The question was which biaxial strain in the (001) plane brings the mean nearest-neighbour distance of Al4As3P (Amm2) to 2.4155 Å, give or take 0.0007 Å. I answered it with MACE-MPA-0 runs in MACE. The calculations can only be done at -2.4, -1.6, -0.8 and 0 %, so those are the values to pick from.

The first run, at −1.6 %, gave 2.4207 Å. The value is too high. From physics, stretching a crystal usually moves its atoms apart. So the next run uses −2.4 %. The result is 2.4158 Å. This lies within the tolerance of the target. The search took two runs.